### Crystals that contain aluminium: screening by formation energy

This entry searches 8 crystals that contain aluminium for a formation energy of -0.173 eV/atom within 0.030 eV/atom. Each candidate is calculated in turn with rev-vdW-DF2 in VASP. The following values of volume per atom come from earlier calculations on the candidates.

<table>
<tr><th>candidate</th><th>structure</th><th>volume per atom (Å³)</th></tr>
<tr><td>Al3InB2N6</td><td>Cm</td><td>11.762</td></tr>
<tr><td>Lu2AlAuSe5</td><td>P3m1</td><td>23.741</td></tr>
<tr><td>AlGaSbAs</td><td>Pmm2</td><td>26.404</td></tr>
<tr><td>Al3InB2N6</td><td>P3m1</td><td>9.817</td></tr>
<tr><td>AlB3P2N2</td><td>Pmm2</td><td>13.045</td></tr>
<tr><td>AlCo</td><td>CsCl type</td><td>11.400</td></tr>
<tr><td>AlB3PN3</td><td>Imm2</td><td>11.373</td></tr>
<tr><td>AlB3P4</td><td>Imm2</td><td>16.448</td></tr>
</table>

In earlier results for crystals that contain aluminium, those whose volume per atom is larger mostly have a higher formation energy. The selection follows this rule, restricted to crystals that contain aluminium.

First candidate: AlCo, giving -0.630 eV/atom. Too low: the search moves to a larger volume per atom, choosing AlB3P4 (16.448 Å³). The result is 0.077 eV/atom. A straight line through the last two results puts the target at a volume per atom of about 14.663 Å³. AlB3P2N2 comes nearest among those left (13.045 Å³) and gives -0.265 eV/atom. Search result: none. The expected volume per atom lies between 13.045 Å³ and 16.448 Å³, according to the search rule and the values computed so far. None of the untried candidates has a volume per atom in this range. The closest value, -0.265 eV/atom, belongs to AlB3P2N2.